What biaxial strain in the (001) plane gives Mo4Te3SeS4 (Pm) the band gap we want?

We want the biaxial strain in the (001) plane at which Mo4Te3SeS4 (Pm) has a band gap of 0.713 eV, to within 0.010 eV, and we find it with r2SCAN+D3(BJ) calculations in VASP 6.6.1. The possible settings are -0.5, 0, +0.5 and +1 %. Runs at other values are not an option.

To begin with, a run at 0 % gives 0.871 eV. The value is above the target, and it is not yet clear which way the setting should change. At +1 % the result is 0.711 eV. That is within the tolerance, so the search ends here after two runs.